Target: a transverse speed of sound of 1.81 km/s, within 0.03 km/s. Candidates: 13 crystals that contain zinc. Each is calculated in turn with PET-OMAD-S, using UPET. Each candidate's volume per atom, as found in earlier calculations, is given in the table.

```
candidate	structure	volume per atom (Å³)
Zn3Cu7Au2	P321	12.92
Zn3HgTe4	P3m1	29.61
Zn2CdHg3Se3S3	P31m	24.67
Zn2PbN2	P-3m1	13.63
Zn3TeS2	P3m1	22.00
ZnCuAgGeS4	I-4	19.48
Zn3CdO4	P3m1	12.78
ZnCd3Se4	Pm	26.61
Zn2Cd2TeSe3	Cm	26.53
ZnCdTeSe	P3m1	28.09
ZnCd4S5	Cm	23.52
Zn3CdTeSe3	R3m	25.13
Mg3ZnSi4N8	P1	10.57
```

The choice uses a trend from earlier results for crystals that contain zinc: where the volume per atom is larger, the transverse speed of sound is mostly lower.

ZnCuAgGeS4 is calculated first and gives 2.38 km/s. The result is above the target. A larger volume per atom is needed, so ZnCd4S5 (23.52 Å³) comes next and gives 2.02 km/s. Drawing a straight line through the last two results gives a volume per atom of about 25.88 Å³. The closest remaining crystal is Zn2Cd2TeSe3, at 26.53 Å³, with 1.82 km/s. With this result the target 1.81 km/s is met, and this crystal is the answer.